Calculations with rev-vdW-DF2 in VASP 6.6.1 were run to find the biaxial strain in the (010) plane that brings the density of Sn2AsBr (Pmn2_1) to 5.629 g/cm³, within 0.020 g/cm³. Only the following settings are available for the runs: -2, -1, 0, +1 and +2 %.

With the first setting, +2 %, the value is 5.407 g/cm³. Because stretching a crystal usually lowers its density, a value that is too low calls for a move toward +1 %. The run there gives 5.481 g/cm³.

From a linear estimate through the last two runs, the target lies at about −1.0 %. The closest setting, −1 %, gives 5.634 g/cm³. This lies within the tolerance, and the search ends here.